Among 10 crystals that contain cobalt, which one has a density of 9.99 g/cm³ to within 0.10 g/cm³? We calculate the density with LDA in VASP 6.6.1, taking one candidate at a time. Before the search begins, the mean atomic mass is known for all candidates. The values are listed below.

```json
[
  {"candidate": "LuCoTeSe (P3m1)", "mean atomic mass (u)": 110.1},
  {"candidate": "Co2Si (antifluorite)", "mean atomic mass (u)": 48.7},
  {"candidate": "CoHO2 (Cmcm)", "mean atomic mass (u)": 23.0},
  {"candidate": "Mn3Co (Cmmm)", "mean atomic mass (u)": 55.9},
  {"candidate": "Fe2Co (Cmmm)", "mean atomic mass (u)": 56.9},
  {"candidate": "Co2PtSi6 (P-3m1)", "mean atomic mass (u)": 53.5},
  {"candidate": "CrCoAs (P4/nmm)", "mean atomic mass (u)": 62.0},
  {"candidate": "Fe2Co3Ag3 (P4mm)", "mean atomic mass (u)": 76.5},
  {"candidate": "Al2CoRu (P2_1)", "mean atomic mass (u)": 53.5},
  {"candidate": "Mn3CoNi8 (P4/mmm)", "mean atomic mass (u)": 57.8}
]
```

Earlier results for crystals that contain cobalt show that those with a higher mean atomic mass mostly have a higher density. We use this to guide the choice among the candidates.

The search opens with Fe2Co, which gives 8.93 g/cm³. This is too low, so the next candidate should have a higher mean atomic mass. We take Fe2Co3Ag3, with a mean atomic mass of 76.5 u, and obtain 10.06 g/cm³. This is close enough to the target of 9.99 g/cm³, so this is the crystal we set out to find.